Here, r2SCAN calculations in VASP 6.6.1 locate the biaxial strain in the (001) plane that gives CoNi4Si10 (I4/m) an in-plane stress of −3.92 GPa to within 0.50 GPa. Runs are possible at -2, -1, +1 and +2 % only.

The initial setting is +1 %, and the result is 2.22 GPa.

So far the result is too high, and more stretching needs more tensile stress. The next run therefore uses −1 % and yields −2.34 GPa.

The last two runs, joined by a straight line, point to about −1.7 %. The search takes −2 %, the nearest available, and obtains −4.97 GPa.

The search ends without a match. The results for −2 % and −1 %, two adjacent settings, enclose −3.92 GPa but both miss the tolerance. Of the two, −2 % comes closest with −4.97 GPa. Interpolating linearly between them gives an estimate of about −1.6 %.